Looking for a crystal with a chosen minimum direct gap among crystals of space group Pmmm

The question here was which of the 13 crystals of space group Pmmm reaches a minimum direct gap of 0.50 eV to within 0.08 eV. I used PBE in CP2K and calculated the candidates one after the other.

For each candidate, the formation energy is known from earlier calculations, as shown in the following table.

```
candidate,formation energy (eV/atom)
ZrHfGe2O8,-2.3913
CaMgSO,-1.8101
CsGeI2Cl,-1.0874
SrHfTiPbO6,-2.8612
SnSiO4,-1.7470
BaSrZrHfO6,-3.3522
Sr2Zr2Se3O3,-2.1276
ZrHfTi2O8,-3.2001
Sc6AlInN8,-1.5561
LiInS2,-0.5919
BaSrHfTiO6,-3.2623
CsPbI2Cl,-1.2890
Hf2SiGeO8,-2.6406
```

Among crystals of space group Pmmm, a higher formation energy mostly goes with a smaller minimum direct gap, according to earlier results. This helped me decide which candidate to try. The search started with CsPbI2Cl, whose minimum direct gap turned out to be 2.43 eV. Since the result was above the target, I moved to a higher formation energy and tried LiInS2 (-0.5919 eV/atom), which gave 0.42 eV. I took this crystal as the answer, having made two runs.